# Strain along [11-20] under uniaxial stress as a means of setting the volume per atom of TlBiS2 (R-3m)

At which strain along [11-20] under uniaxial stress does the volume per atom of TlBiS2 (R-3m) reach 27.607 Å³, within 0.020 Å³? This was determined by PET-OMat-S calculations in UPET 0.3.1. Results can be obtained at -3.6, -2.4, -1.2 and 0 %, but not at intermediate or further settings.

At 0 %, the initial calculation yields 27.717 Å³. So far the value is too high. It is known that stretching a crystal usually gives it more volume. The search therefore continues with -2.4 %, and the result is 27.468 Å³. According to a straight line through the last two values, the target should be met at roughly -1.1 %. The run at -1.2 %, the nearest setting available, gives 27.596 Å³. As this lies within the tolerance around the target value, 27.607 Å³, the search stops here after three runs.